Calculations with PBEsol in VASP are used to find the pressure at which the lattice parameter c of ZnGeB4 (Pmmm) matches 5.2620 Å, with a tolerance of 0.0040 Å. Runs were possible at 0, 3, 6 and 9 GPa only, and the discussion below is confined to these settings.

The search begins at 0 GPa, where the result is 5.2896 Å.
At 6 GPa, the calculation gives 5.2383 Å. This setting was selected because the preceding value was too high and because pressure usually shortens the lattice parameters.
From the last two runs, a linear estimate gives about 3.2 GPa. Of the available settings, 3 GPa lies closest, and it yields 5.2626 Å.
As this value is within the tolerance of the target, the search is concluded, having required three runs in total.